Which of the crystals of four elements has the wanted band gap

Among 13 crystals of four elements, we looked for one with a band gap of 1.3 eV, within 0.1 eV. The band gap was calculated with PBEsol+DMFT in w2dynamics 1.1.5 on the bands of Quantum ESPRESSO 7.5, candidate by candidate. The geometries came from an earlier relaxation with HSE06. The calculations assume a paramagnet at 600 K. The mean atomic mass was already known for every candidate. It is listed below.

| candidate | mean atomic mass (u) |
|---|---|
| Zr4PdPt3Ge4 (P-43m) | 112.26 |
| TiGeN2O (Cc) | 32.90 |
| ZrMnIrGe (F-43m) | 102.75 |
| SrMnSO6 (P312) | 30.07 |
| Ba2CuP2O8 (C2/m) | 40.63 |
| Ca2RuBiO6 (Fm-3m) | 48.62 |
| Ca2LuRuO6 (C2/m) | 45.22 |
| Mg2HfTiO6 (R3) | 37.10 |
| Ba2LaRuO6 (P-1) | 61.06 |
| Li2TaNbSe6 (R3) | 76.16 |
| ZrMnIrSi (F-43m) | 91.62 |
| SrNbNO2 (P4mm) | 45.31 |
| SrCoGe2O6 (C2/c) | 38.78 |

For crystals of four elements, earlier data linked mean atomic mass and band gap. A higher mean atomic mass mostly came with a smaller band gap. That guided which candidate we tried.

We started with Ba2CuP2O8. It gave 3.8 eV. Too high. The next candidate needed a higher mean atomic mass. ZrMnIrSi had 91.62 u and gave 0.3 eV. A straight line through the last two results put the target at a mean atomic mass of about 77.05 u. Of the crystals left, Li2TaNbSe6 came nearest, with 76.16 u. It gave 0.9 eV. A linear estimate placed the target at a mean atomic mass of about 65.85 u. Among the remaining crystals, Ba2LaRuO6 was closest at 61.06 u. It came out at 1.3 eV. This was the one. It met the target of 1.3 eV, and the search ended after four runs.